From 9 crystals that contain calcium, a crystal is to be identified whose bulk modulus is 22 GPa, within 4 GPa. The bulk modulus is obtained one candidate at a time from PBE calculations in the unnamed plane-wave code.

For each candidate, the formation energy has already been calculated. The values are as follows.

| candidate | structure | formation energy (eV/atom) |
|---|---|---|
| Ca4Mg3Ge4Pb | P-43m | -0.42 |
| Ca3PbF8 | P4/mmm | -3.52 |
| CaTiO3 | cubic perovskite | -3.08 |
| CaMgNb2P4 | P4/mmm | -0.62 |
| BaCa3Cl4F4 | I4mm | -3.17 |
| CaSiGe | R3m | -0.42 |
| Ca3Mg2 | P4/mbm | -0.03 |
| SrCaSn2O6 | Pmm2 | -2.11 |
| SrCa5 | C2/m | 0.01 |

The choice is guided by earlier results for crystals that contain calcium: where the formation energy is higher, the bulk modulus mostly takes a smaller value.

The first crystal calculated is Ca4Mg3Ge4Pb, with a result of 36 GPa. To lower the result, the search moves to a higher formation energy: Ca3Mg2, with -0.03 eV/atom, gives 23 GPa. This crystal is therefore the one sought, and the search ends.